## Finding the biaxial strain in the (111) plane that gives Cr3Ge (Cu3Au type) the wanted volume per atom

Here we search for the biaxial strain in the (111) plane at which the volume per atom of Cr3Ge (Cu3Au type) equals 11.713 Å³ to within 0.010 Å³, using r2SCAN in VASP 6.6.1. The settings we can compute are limited to -2.25, -1.5, -0.75 and 0 %.

Our first run is at -0.75 % and gives 11.909 Å³. So far the result is too high. We know that stretching a crystal usually gives it more volume, and that points the search toward -1.5 %. The run with -1.5 % gave 11.810 Å³.

Following a straight line through the last two runs, the target falls at about -2.23 %. So the next run is at -2.25 %, the nearest available setting, giving 11.717 Å³. That is inside the tolerance for a target of 11.713 Å³, so we stop after three runs.